### Finding the biaxial strain in the (0001) plane at which ZnAu4 (R-3m) reaches a target in-plane stress

Here the task is to find which biaxial strain in the (0001) plane gives ZnAu4 (R-3m) an in-plane stress of 2.6 GPa, within 0.3 GPa, and PBE calculations in SIESTA do the work. Now, runs can be done at -2.4, -1.2, +1.2 and +2.4 %, but not at any other setting.

First we try -1.2 %. That gives -2.6 GPa. The value so far is too low, and since more stretching needs more tensile stress, the next setting to try is +2.4 %, which gives 2.7 GPa. That is close enough, and with two runs made the search is finished.